This search looks among 10 crystals that contain bismuth for one with a volume per atom of 27.788 Å³, within 0.600 Å³. Candidates are calculated one by one with r2SCAN in VASP. The following table lists the candidates with their mean atomic mass, known beforehand.

| candidate | structure | mean atomic mass (u) |
|---|---|---|
| TaPb2BiO6 | Amm2 | 90.03 |
| KZr2BiO6 | I-42m | 52.65 |
| Ca2TaBiO6 | P4/mmm | 56.61 |
| GaIn2BiP2 | P3m1 | 95.05 |
| AuBi3 | Fm-3m | 205.98 |
| Cd3BiSbAs2 | P-6m2 | 116.83 |
| Al2Ni6BiSb | Pmm2 | 73.69 |
| KHf2BiO6 | Fm-3m | 70.11 |
| LaAl2BiO6 | P4/mmm | 49.78 |
| BiSb | CsCl type | 165.37 |

Earlier results for crystals that contain bismuth show a trend. Those with a higher mean atomic mass mostly have a larger volume per atom. We use this to guide the choice.

The search begins with LaAl2BiO6. Its volume per atom is 10.721 Å³. Too low. A crystal with a higher mean atomic mass is next. BiSb has 165.37 u and gives 29.264 Å³. The value exceeds the target. Cd3BiSbAs2, whose mean atomic mass is lower at 116.83 u, is calculated next. It gives 34.063 Å³. Against the rule of thumb, Cd3BiSbAs2 gives a value further from the target. The mean atomic mass does not tell the whole story. We continue. Since the value is too high, we move to a lower mean atomic mass. The candidate is Al2Ni6BiSb (73.69 u), which gives 14.637 Å³. A straight line through the last two results puts the target at a mean atomic mass of about 102.89 u. Of the candidates left, GaIn2BiP2 comes nearest, with 95.05 u. It gives 27.618 Å³. With 27.618 Å³, GaIn2BiP2 meets the target. In total, five runs were made.